A search over the biaxial strain in the (001) plane for a target minimum direct gap of CuSbSe2 (Pnma)

The question is this. At which biaxial strain in the (001) plane does the minimum direct gap of CuSbSe2 (Pnma) reach 0.67 eV, within 0.01 eV? Calculations with r2SCAN in VASP will answer it. Only the settings -1.5, 0, +1.5 and +3 % can be computed. Values between them are not available.

The search starts at 0 %, which gives 0.77 eV. So far the value is too high. To learn which way to go, we calculate at +1.5 % as well. This gives 0.67 eV. This is within the tolerance. No further run is needed.